We looked for a crystal among 11 crystals that contain gallium whose c-axis lattice thermal conductivity at 300 K is 32.5 W/(m K), with a tolerance of 1.0 W/(m K). Each candidate was calculated in turn with r2SCAN in the unnamed code. We already have the mean atomic mass for all candidates. It is given in the following table.

```
candidate   structure  mean atomic mass (u)
GaAl3As4          R3m                  56.3
Ga2In5P7          R3m                  66.5
AlGa3InSb5        R3m                  96.0
Al2GaIn2P5        R3m                  50.8
Ga2O3            R-3c                  37.5
AlGaIn2O6       P-6m2                  42.2
GaN          P4_2/mnm                  41.9
GaIn2As3        I-4m2                  87.4
GaCd2AgSe4      I-42m                  89.8
Ga7As6P           R3m                  69.2
GaAlP2          I-42d                  39.7
```

Previous results for crystals that contain gallium suggest that the mean atomic mass and the c-axis lattice thermal conductivity at 300 K tend to move in opposite directions: a higher mean atomic mass mostly means a lower c-axis lattice thermal conductivity at 300 K. We let this guide our choice. The first candidate is GaCd2AgSe4, and its c-axis lattice thermal conductivity at 300 K comes out as 2.1 W/(m K). The result is too low. Ga2In5P7, with a mean atomic mass of 66.5 u, is a candidate with a lower mean atomic mass, and it gives 24.5 W/(m K). From a straight line through the last two results, the target lies at a mean atomic mass of about 58.2 u. The nearest candidate left is GaAl3As4, with 56.3 u, giving 33.2 W/(m K). This crystal fits the target of 32.5 W/(m K), and the search ends after three runs.